Using PBEsol in Quantum ESPRESSO 7.5, the pressure was adjusted from run to run to bring the band gap of CsAu (CsCl type) to 0.404 eV, within 0.020 eV. The available settings are limited to 0, 2, 4 and 8 GPa.

At 0 GPa, the starting point, the result is 0.784 eV. The first run used a setting at one end of the available range, and its value was too high. Only settings on one side therefore remain, and the next is 4 GPa, which gives 0.546 eV. From a linear estimate the target should lie at roughly 6.4 GPa. The run is made at 8 GPa, the closest available setting, and returns 0.401 eV. This is within the tolerance of the target, so the search ends here.